Calculations with PBEsol, performed in VASP for one candidate at a time, are used to find which of 9 crystals of space group R3m has a maximum zone-centre phonon frequency without LO shift of 251.23 cm⁻¹ to within 20.00 cm⁻¹. Values of the mean nearest-neighbour distance from earlier calculations are listed below for all candidates.

<table>
<tr><th>candidate</th><th>mean nearest-neighbour distance (Å)</th></tr>
<tr><td>KNbSe3</td><td>2.629</td></tr>
<tr><td>Ga3In2SbAs4</td><td>2.525</td></tr>
<tr><td>CdZnS2</td><td>2.371</td></tr>
<tr><td>LaLuCO</td><td>2.453</td></tr>
<tr><td>BaSrHf2O6</td><td>2.230</td></tr>
<tr><td>ZrSi4C5</td><td>1.918</td></tr>
<tr><td>GaIn4Sb3As2</td><td>2.676</td></tr>
<tr><td>Al3B2As3P2</td><td>2.194</td></tr>
<tr><td>Ga3In2As4P</td><td>2.458</td></tr>
</table>

In earlier results for crystals of space group R3m, the crystals with a larger mean nearest-neighbour distance mostly have a lower maximum zone-centre phonon frequency without LO shift. The search makes use of this.

The first calculation, for CdZnS2, gives 324.40 cm⁻¹. As the result exceeds the target, the next candidate should have a larger mean nearest-neighbour distance. LaLuCO, at 2.453 Å, is chosen and yields 530.38 cm⁻¹. Against the expected tendency, LaLuCO gives a value further from the target. This shows that the mean nearest-neighbour distance alone does not determine the outcome, and the search proceeds. Since the result is too high, the search moves to a larger mean nearest-neighbour distance. The candidate KNbSe3, whose mean nearest-neighbour distance is 2.629 Å, gives 257.48 cm⁻¹. The search among the crystals is therefore complete, with this crystal meeting the target of 251.23 cm⁻¹.